The aim is to identify one of 10 chlorine-doped crystals with a change in volume per atom of 1.7 %, accurate to 0.1 %, and r2SCAN calculations in the unnamed plane-wave code are carried out candidate by candidate. As a starting point, the distance to the site's neighbours of every candidate is available from earlier calculations, and these values are given in the following table.

| candidate | crystal structure | defect | mean distance to neighbours (Å) |
|---|---|---|---|
| CsOs2O6 | Fd-3m | Cl-doped, cell of 36 atoms | 2.44 |
| BeCd5Se3S3 | P3m1 | Cl-doped, cell of 48 atoms | 2.75 |
| NaBiS2 | R-3m | Cl-doped, cell of 28 atoms | 3.00 |
| SrGa2Te2Se2 | Cccm | Cl-doped, cell of 28 atoms | 2.89 |
| Hf2TiNbC4 | C2/m | Cl-doped, cell of 32 atoms | 2.51 |
| LaCuO3 | R-3c | Cl-doped, cell of 40 atoms | 2.17 |
| TiO2 | Pbcn | Cl-doped, cell of 24 atoms | 2.36 |
| BaBe3O4 | P-62c | Cl-doped, cell of 64 atoms | 2.07 |
| Ti3O | P-31c | Cl-doped, cell of 48 atoms | 2.30 |
| ZnCu2GeS4 | Pmn2_1 | Cl-doped, cell of 32 atoms | 2.53 |

For chlorine-doped crystals, earlier results show that the distance to the site's neighbours and the change in volume per atom mostly move in opposite directions, with a larger distance to the site's neighbours usually coinciding with a smaller change in volume per atom, and the search made use of this. The search starts with Cl-doped Hf2TiNbC4, for which the calculation gives 3.0 %. Too high a result leads next to Cl-doped BeCd5Se3S3, whose distance to the site's neighbours of 2.75 Å is larger, and the calculation gives 1.2 %. As the result falls short of the target, the search turns to a crystal with a smaller distance to the site's neighbours, namely Cl-doped ZnCu2GeS4 (2.53 Å), and obtains 1.7 %. Cl-doped ZnCu2GeS4 meets the target with 1.7 %, after three runs.